Question: at which share of Pb replaced by Al does the lattice parameter a of Pb2SeS (C2/m) reach 13.9931 Å, within 0.0500 Å? Calculations with r2SCAN in VASP 6.6.1 answer it. The calculations can be done at 0, 6.25, 12.5 and 25 % and at no other setting.

At 6.25 %, the first run gives 14.2126 Å.

The result exceeds the target. To find the direction, a second run is made at 0 %. Result: 14.2562 Å.

Reverse the direction. The run at 25 % gives 13.3060 Å.

The target falls between the runs at 6.25 % and 25 %. Next: 12.5 %, with 13.9991 Å.

The target was 13.9931 Å. This result is within the tolerance, so the search ends.

Exactly 13.9931 Å lies at roughly 12.61 %, by interpolation between the runs.